This search looks among 14 crystals that contain gallium for a band gap of 2.591 eV within 0.040 eV. Each candidate is calculated in turn with PBE0@PBE in GPAW. As input, the calculations used structures previously relaxed with PBE+D3(BJ).

Each candidate comes with a known mean atomic mass, listed here.

```
candidate,structure,mean atomic mass (u)
Al2Ga5InSe8,P3m1,71.8
Al2Ga5InS8,P3m1,48.4
AlGa2B3P6,Amm2,32.1
GaB5P2N4,Amm2,20.1
GaSe,R3m,74.3
GaInSe2,P3m1,85.6
Ga5In3Se8,Cm,82.8
Ga2In2Se3S,P3m1,79.8
Ga2TeSe,P6_3mc,86.5
Al3Ga5Se8,P3m1,66.3
GaS,R-3m,50.9
Al3Ga5Te8,P3m1,90.6
Al2GaIn3Se3S3,Cm,66.8
Al3Ga5S8,P3m1,42.9
```

For crystals that contain gallium, earlier results indicate that band gap mostly falls where mean atomic mass is higher. The search uses this to pick candidates.

The first candidate is Al2GaIn3Se3S3, with a band gap of 2.505 eV.

The value lies below the target. A candidate with a lower mean atomic mass is needed. Al3Ga5Se8, at 66.3 u, gives 2.239 eV.

Contrary to the rule of thumb, the value for Al3Ga5Se8 lies further off, so mean atomic mass does not settle everything. The search goes on from here. Since the result is too low, Al2Ga5InS8 is chosen next for its lower mean atomic mass of 48.4 u, and it gives 2.602 eV.

Being within the tolerance, this crystal concludes the search.